The target is a mean nearest-neighbour distance of 2.4574 Å for TiTa2MoS8 (Pmm2), to within 0.0008 Å. The setting varied is biaxial strain in the (010) plane, and each run uses optB88-vdW in CP2K. The data cover the settings -0.5, 0, +0.5 and +1 % and no others.

Starting at 0 % yields 2.4514 Å. Given that stretching a crystal usually moves its atoms apart, and that the present result is too low, the search continues with +0.5 %. The value there is 2.4554 Å. The last step went the right way but not far enough, so the next run goes further, to +1 %. It gives 2.4596 Å. Settings +0.5 % and +1 % sit next to each other, and their results enclose 2.4574 Å without either falling within the tolerance. Closest is +0.5 %, giving 2.4554 Å. A linear estimate puts the target at about +0.74 %.